Calculations with SCAN in VASP are run on one candidate at a time to find which of 12 crystals that contain yttrium has a density of states near the Fermi level of 0.48 states/eV per atom, within 0.03 states/eV per atom. The crystal structures used here had already been relaxed with PBE before these calculations were run.

For every candidate, the mean atomic mass is known in advance and is listed in the following table.

| candidate | structure | mean atomic mass (u) |
|---|---|---|
| YGa2Ni2C | I4/mmm | 60 |
| YTlGe | Cmcm | 122 |
| YNi2B2C | I4/mmm | 40 |
| YTaS2 | R-3m | 83 |
| YTe | NiAs type | 108 |
| Y4MgScOs2 | R-3m | 101 |
| YScTi2O6 | P3m1 | 33 |
| YHf2Ta | Pmm2 | 157 |
| LaYTi2O6 | Pm | 42 |
| YHfCoNi | Pmc2_1 | 96 |
| Y3TiN4 | Pm-3m | 46 |
| BaYAs | I4/mmm | 100 |

Earlier results for crystals that contain yttrium show that those with a higher mean atomic mass mostly have a higher density of states near the Fermi level, and this guided the choice of candidates. The search starts with YTaS2, whose density of states near the Fermi level comes out at 0.77 states/eV per atom. The result is too high. A crystal with a lower mean atomic mass is chosen next, namely YNi2B2C, with 40 u, and the calculation gives 0.47 states/eV per atom. The calculation for YNi2B2C gives 0.47 states/eV per atom, which meets the target, so the search ends here after two runs.